The volume per atom of Al5As4P (I-4) is to be brought to 22.027 Å³, within 0.050 Å³, by a suitable choice of biaxial strain in the (001) plane. The calculations use PBEsol in VASP 6.6.1. The choice is limited to -4.5, -3, -1.5 and 0 %, since these are the only settings at which runs can be made.

The result of the first run, at 0 %, is 22.398 Å³.

It is known that stretching a crystal usually gives it more volume. As the value obtained so far is too high, the search moves to −3 %, and the result there is 21.696 Å³.

The last two results, joined by a straight line, reach the target at about −1.6 %. A run at −1.5 %, the nearest setting, gives 22.057 Å³.

This is within the tolerance of the target, so the search ends after three runs.